# Selecting one of the crystals of space group R3m by its effective hole mass

I want to find which of the 10 crystals of space group R3m reaches an effective hole mass of 1.6 mₑ, within 0.1 mₑ. To answer this I calculate one candidate at a time with r2SCAN in VASP 6.6.1. Earlier calculations give the band gap for each candidate, as follows.

| candidate | band gap (eV) |
|---|---|
| In5As2P3 | 0.5 |
| Al2Ga3As5 | 1.3 |
| Mg4CdTe5 | 2.2 |
| Al5As2P3 | 1.6 |
| Ga5As2P3 | 1.5 |
| KNbS3 | 0.7 |
| ZrHfPb2O6 | 3.5 |
| AlGa3SbAs3 | 0.7 |
| Zn5Te3Se2 | 1.0 |
| CsRb3Li2In2Cl12 | 4.0 |

Earlier results for crystals of space group R3m show that those with a larger band gap mostly have a larger effective hole mass. I used this to guide the choice.

First run: Al5As2P3, giving 0.4 mₑ.

Below the target, so next comes CsRb3Li2In2Cl12, whose band gap is larger at 4.0 eV. It gives 1.6 mₑ.

The result meets the target value 1.6 mₑ, so this is the crystal I was looking for.